Which of 10 crystals that contain potassium has a band gap of 3.720 eV, within 0.200 eV? The band gap is calculated for one candidate at a time with optB88-vdW in VASP. Each crystal structure had been relaxed with r2SCAN beforehand. The candidates and their known mean atomic masses are as follows.

| candidate | structure | mean atomic mass (u) |
|---|---|---|
| K2LiSbCl6 | Fm-3m | 42 |
| K3NaTe2O6 | P-3 | 41 |
| K4Ag2AsP | C2/m | 60 |
| K2WOF4 | Cmcm | 44 |
| KLaHf2O6 | I-42m | 63 |
| KLaSn2O6 | I-42m | 51 |
| K4CdAs2 | R-3m | 60 |
| K2GeF6 | Fm-3m | 29 |
| K2HBrO | P2_1/m | 35 |
| K3NaSe2O6 | P-3 | 33 |

Within crystals that contain potassium, earlier results link a higher mean atomic mass to a smaller band gap in most cases. This points the search to the next candidate.

The first candidate is K2LiSbCl6, with a band gap of 2.990 eV. Since the value falls short of the target, K2HBrO follows, with a lower mean atomic mass of 35 u. It yields 3.633 eV. This crystal is therefore the one sought, and the search ends after two runs.